Using evGW@r2SCAN in VASP, the band gap is calculated for candidates from 12 crystals that contain selenium in turn until one lies within 0.1 eV of 3.6 eV. Before the present calculations, each structure was relaxed with PBEsol.

For each candidate, the mean atomic mass is available in advance:

```
candidate   structure  mean atomic mass (u)
ZnCd3Se4        P-43m                 89.81
NaInCd2Se4      I-42m                 84.81
ZnBeTeSe         P3m1                 70.24
ZnHgSeS          P3m1                 94.25
AlGaHgSe2        C2/m                 91.05
MgCdTeSe         P3m1                 85.82
Al2HgSe2         R-3m                 82.50
Y2Se3           P-3m1                 82.95
Mg3Be2Se4S      I-4m2                 43.89
InCd2AgSe4      I-42m                 95.42
Zn3Be2Se4S      I-4m2                 56.21
HgPbSeS          P3m1                129.71
```

The candidates are crystals that contain selenium. For such crystals that contain selenium, earlier results link a higher mean atomic mass with a smaller band gap in most cases. The choice relies on this link.

Starting with NaInCd2Se4, the result is 2.3 eV. The value falls short of the target, so the search moves to a lower mean atomic mass. Zn3Be2Se4S, at 56.21 u, gives 3.6 eV. The value falls inside the tolerance. This is the crystal the search was for.